Selecting from crystals that contain phosphorus for a required Debye temperature

This section describes a search over 13 crystals that contain phosphorus. The target is a Debye temperature of 459.14 K, with a tolerance of 10.00 K, and each Debye temperature is computed with PET-OMat-S in UPET 0.3.1, one candidate at a time.

The candidates and their volume per atom, as known from earlier calculations, are these:

```
candidate,structure,volume per atom (Å³)
Al2AsP,R-3m,17.5
WMoP2O10,P4mm,12.1
Ga6Sb3As2P,P3m1,26.3
Al3Ga3As5P,P3m1,23.2
IrP3,Im-3,16.5
AgBiP2Se6,P2_1,29.5
Al2GaP2N,Imm2,17.1
CsTi2P2,I4/mmm,27.1
AlGaBiP,Pmm2,26.6
Al4AsP3,Amm2,21.5
Al3BAs2P2,Fmm2,19.5
In2CdSnAs3P,Cm,28.8
Ga7Sb4P3,R3m,26.0
```

In crystals that contain phosphorus, as earlier results show, the Debye temperature mostly decreases as the volume per atom becomes larger. This served as our guide in the search. We start with AgBiP2Se6, which gives 124.85 K. The last result falls short, so we go to IrP3, where the volume per atom is smaller (16.5 Å³). The calculation gives 504.62 K. The next candidate is chosen with a straight line through the last two results, which meets the target at a volume per atom of about 18.1 Å³. This is closest to Al2AsP (17.5 Å³), which gives 455.89 K. This is within the tolerance of the target value, so this crystal is the one we wanted and no further candidates need to be checked.